# Finding a target density within crystals that contain nitrogen

One candidate at a time, PBEsol calculations in GPAW give the density of 14 crystals that contain nitrogen until one reaches 8.830 g/cm³, within 0.300 g/cm³. For all candidates, the mean atomic mass is available beforehand:

```
candidate          mean atomic mass (u)
Zr2HfTiN4 (Cmme)                     58
Hf5GeN8 (R-3m)                       77
AlIn3N4 (P-43m)                      53
HfN (rock salt)                      96
YSc4InN6 (Amm2)                      39
TiN (WC type)                        31
CdGeN2 (I-42d)                       53
Sb4N3F3 (C2/m)                       59
GeCN2O (Cc)                          26
Si3Ge3N8 (P3)                        30
Si3Ge3N8 (Pm)                        30
HfRu2N3 (P-3m1)                      70
NaPN2 (I-42d)                        20
Ti2TaNb2N5 (C2/m)                    53
```

Earlier results for crystals that contain nitrogen show that a higher mean atomic mass mostly goes with a higher density. This guides the choice.

1. TiN comes first, with a density of 5.361 g/cm³.
2. Too low. A crystal with a higher mean atomic mass comes next: AlIn3N4, at 53 u. It gives 6.322 g/cm³.
3. Below target, so Hf5GeN8 is chosen for its higher mean atomic mass of 77 u. It yields 10.079 g/cm³.
4. Joining the last two results by a straight line points to a mean atomic mass of roughly 69 u. HfRu2N3 lies nearest with 70 u and yields 11.694 g/cm³.
5. Mean atomic mass pointed one way, but the result for HfRu2N3 went the other. The rule of thumb has limits. To bring the value down, the next candidate has a lower mean atomic mass: Zr2HfTiN4 (58 u). It returns 8.674 g/cm³.

That matches 8.830 g/cm³ within the tolerance, so this is the crystal.